Crystals of space group Pmmm screened for a target density

We look for a crystal with a density of 5.882 g/cm³, within 0.200 g/cm³, among 10 crystals of space group Pmmm. Candidates are calculated one at a time with PBE, using VASP. The table below lists the mean atomic mass of each candidate, which is already known.

```
candidate,mean atomic mass (u)
ZnFeNi2,59.65
NiS3,38.72
Cd3SeC,85.64
BaSrZrTiO6,46.00
Mn2Al4GaNi,43.28
Ta2ZnPb,158.62
ZrHfTi2N4,52.68
MnPd2Ru,92.21
W2SiGeTe8,124.10
IrWO4,73.34
```

Among crystals of space group Pmmm, a higher mean atomic mass has mostly gone together with a higher density in earlier results, and the search uses this to choose the next candidate.

Starting with ZnFeNi2, the calculated density is 8.410 g/cm³. Since the value is too high, the next choice is NiS3, with a lower mean atomic mass of 38.72 u. The result is 4.412 g/cm³. A linear estimate puts the target at a mean atomic mass of about 46.42 u. Of the remaining crystals, BaSrZrTiO6 comes closest with 46.00 u, and its calculation gives 5.570 g/cm³. This is too low, so the next candidate has a higher mean atomic mass: ZrHfTi2N4, whose mean atomic mass is 52.68 u. It gives 8.029 g/cm³. After four runs, the search ends without a match. The results so far, together with the rule that guided the search, place the wanted crystal at a mean atomic mass between 46.00 u and 52.68 u. None of the remaining candidates falls in that range. The closest result was that of BaSrZrTiO6, at 5.570 g/cm³.